Among 12 crystals that contain tantalum, one with a maximum atomic spin moment of 0.7 μB, within 0.1 μB, is sought. The maximum atomic spin moment is calculated for one candidate at a time at the PBEsol level with GPAW 26.7.0.

Values of the mean nearest-neighbour distance from earlier calculations are given below for all candidates.

| candidate | structure | mean nearest-neighbour distance (Å) |
|---|---|---|
| Li2TaVGa2S8 | C2/m | 2.3743 |
| Ta8NiC4S8 | R-3m | 2.2825 |
| TaNbFe6 | P4/mmm | 2.5690 |
| Ta2MnSnO8 | C2/m | 1.8780 |
| TiTa2AlCo8 | P3m1 | 2.4351 |
| Ta2CrN3 | P-6 | 2.0424 |
| Ca2TaFeO6 | P4/mmm | 2.0540 |
| Ta2NbVO8 | Cmm2 | 1.9953 |
| TaFeO4 | C2/m | 1.9131 |
| TaVS2 | R-3m | 2.4668 |
| TaIr2MoSi2 | Pmc2_1 | 2.4385 |
| TaMnSi2Pb2 | C2/m | 2.6966 |

Candidates are selected on the basis that, for crystals that contain tantalum, earlier results mostly link a larger mean nearest-neighbour distance with a smaller maximum atomic spin moment.

The search begins with TaIr2MoSi2, for which a maximum atomic spin moment of 0.3 μB is calculated.

Since this result is too low, a crystal with a smaller mean nearest-neighbour distance is selected next: Li2TaVGa2S8, with 2.3743 Å, which gives 1.5 μB.

A linear estimate from the last two results puts the target near a mean nearest-neighbour distance of 2.4171 Å. The nearest remaining candidate, TiTa2AlCo8, with 2.4351 Å, yields 0.5 μB.

The wanted crystal could not be located among the candidates examined. It is inferred from the results and the governing rule that its mean nearest-neighbour distance lies between 2.3743 Å and 2.4351 Å, a range in which no untried candidate is found. Across the three runs performed, the closest value, 0.5 μB, was computed for TiTa2AlCo8.